Sought among 11 crystals that contain titanium: a volume per atom of 10.26 Å³, within 0.30 Å³. Candidates are calculated one at a time with BLYP in VASP 6.6.1.

Mean atomic mass, already known, for each candidate:

| candidate | mean atomic mass (u) |
|---|---|
| TiAs (P4/mmm) | 61.4 |
| Ti3AlC (Pm-3m) | 36.5 |
| TiSi2 (Fddd) | 34.7 |
| BaTiO3 (P1) | 46.6 |
| BaTiO3 (Amm2) | 46.6 |
| TiAl (WC type) | 37.4 |
| TiPd (P4/mmm) | 77.1 |
| TiB2 (P6/mmm) | 23.2 |
| TiC (WC type) | 29.9 |
| PbTiO3 (cubic perovskite) | 60.6 |
| TiAl (CsCl type) | 37.4 |

The search is guided by earlier results for crystals that contain titanium: where the mean atomic mass is higher, the volume per atom is mostly larger as well.

The first candidate, TiAl (CsCl type), gives 16.67 Å³.

The value is above the target, so the next candidate has a lower mean atomic mass. This is TiB2 (23.2 u), which gives 8.81 Å³.

Linear estimate for mean atomic mass: about 25.8 u. Next TiC (WC type), the nearest remaining at 29.9 u: 11.19 Å³.

The results and the search rule point to a mean atomic mass between 23.2 u and 29.9 u. No untried candidate falls inside that range, so the search stops here. The closest was TiC (WC type), at 11.19 Å³.